At which pressure does the minimum direct gap of MgZn2O3 (P3m1) reach 1.42 eV, within 0.01 eV? Calculations with PBE in SIESTA answer this. The available settings are limited to 0, 2, 4 and 6 GPa.

The first run, at 0 GPa, gives 1.38 eV.

At the extreme setting of the first run, the value is too low. This leaves settings on one side only. The search moves to 2 GPa. It gives 1.42 eV.

This matches the target of 1.42 eV within the tolerance. The search stops here.